## Share of Na replaced by Li needed for the target density of NaBr (rock salt)

At which share of Na replaced by Li does the density of NaBr (rock salt) come to 3.50 g/cm³, within 0.02 g/cm³? We answer this with PBE+D3(BJ) calculations in SIESTA 5.4.2. Calculations can be run at 0, 25, 50, 75 and 100 % and at no other settings.

At 50 %, the first run gives 3.42 g/cm³. The value is too low, but a single run cannot tell which way to move. At 0 % we get 3.30 g/cm³.

A straight line through the last two results meets the target at about 83 %, so we run at the nearest available setting, 75 %, and get 3.51 g/cm³. This is close enough to the target, and the search ends after three runs.